The aim is to identify which of 10 crystals of space group C2 has a volume per atom of 25.075 Å³, within 0.500 Å³. The volume per atom is calculated for one candidate at a time with PBEsol in VASP 6.6.1.

The mean atomic mass is known for all candidates, as shown in the table.

\begin{tabular}{lr}
\hline
candidate & mean atomic mass (u) \\
\hline
ZrPbI6 & 132 \\
H18C8N4O5 & 7 \\
Tl2PtS3 & 117 \\
MgTiCl6 & 36 \\
GaIn3Cu4Se8 & 81 \\
Ag2HgGeSe4 & 101 \\
HfIn4SiO6 & 63 \\
Cd2Sb3As & 111 \\
Mg2BeS3 & 26 \\
InSbSe4 & 92 \\
\hline
\end{tabular}

The choice of candidates is guided by earlier results for crystals of space group C2, in which a higher mean atomic mass mostly goes with a larger volume per atom.

A first calculation for ZrPbI6 gave a volume per atom of 42.841 Å³. To bring the value down, the search moved to a lower mean atomic mass: MgTiCl6, with 36 u, gave 25.136 Å³. This crystal reproduces 25.075 Å³ within the tolerance and is therefore the one that was looked for.